**Screening sheets that contain manganese for a target maximum atomic spin moment**

Which of 10 sheets that contain manganese has a maximum atomic spin moment of 3.95 μB? A deviation of up to 0.08 μB is accepted. The maximum atomic spin moment is computed with PBE+D3(BJ) in VASP 6.6.1, for one crystal after another. The following table lists the density of states near the Fermi level of each candidate. These values come from earlier calculations.

```
candidate                    form  DOS within 0.2 eV of the Fermi level (states/eV per atom)
MnAlGaSe4                2 layers                                                       0.26
MnGa2S4              single layer                                                       0.31
VMn2SbTe5                2 layers                                                       0.64
MnCo2O6              single layer                                                       0.74
Mn4TeSe3             single layer                                                       0.51
MnInBiTe4            single layer                                                       0.26
Mn2FeO6                  2 layers                                                       0.55
MnS2       turned 180°, S over Mn                                                       0.36
VMn3O8                   2 layers                                                       0.29
MnFeTeSe                 2 layers                                                       0.52
```

The choice of candidates is guided by earlier results for sheets that contain manganese. In these, the maximum atomic spin moment is mostly smaller when the density of states near the Fermi level is higher. Candidate one is MnCo2O6. It yields 2.71 μB. The result lies below the target. The search moves to a lower density of states near the Fermi level. The next candidate is Mn4TeSe3, with 0.51 states/eV per atom. It yields 1.57 μB. Mn4TeSe3 breaks the expected tendency. Its result is further from the target than before. The density of states near the Fermi level is therefore not the only factor. Since the value is too low, the next crystal needs a lower density of states near the Fermi level. MnAlGaSe4 has a density of states near the Fermi level of 0.26 states/eV per atom. Its calculated value is 4.00 μB. The target of 3.95 μB is met by this crystal. The search stops after three runs.